The question was at which pressure the minimum optical phonon frequency of Cd (hcp) reached 40.2 cm⁻¹, within 0.6 cm⁻¹. We answered it with PET-OMAD-S calculations in UPET. We could run the calculations at 0, 1.5, 3 and 4.5 GPa and at no other settings.

First we tried 0 GPa. That gave 31.8 cm⁻¹. The first run had used the setting at one end of the range. Its result was too low. Only settings on one side were left. The next was 1.5 GPa. It gave 38.4 cm⁻¹. The direction was right and the step too short. So we tried 4.5 GPa, further on. The value was 43.4 cm⁻¹. Fitting a straight line to the last two points gave about 2.6 GPa. At 3 GPa, the nearest available setting, the value was 40.2 cm⁻¹. That met the tolerance. The search was over after four runs.

For reference, every run is listed below in the order it was made.

| pressure (GPa) | min. optical phonon at Γ (cm⁻¹) |
|---|---|
| 0 | 31.8 |
| 1.5 | 38.4 |
| 4.5 | 43.4 |
| 3 | 40.2 |